Goal: the share of Pt replaced by Pd at which TiPt3Si3Ge (Pm) has a density of 8.4 g/cm³, within 0.2 g/cm³. Calculations with PBEsol in SIESTA 5.4.2. Only 0, 33.3, 66.7 and 100 % are available as settings.

Beginning at 100 %: 7.2 g/cm³.

Value too low at the extreme setting of the first run. That leaves settings on one side only. Next: 66.7 %, giving 8.4 g/cm³. This lies within tolerance. No further runs are needed.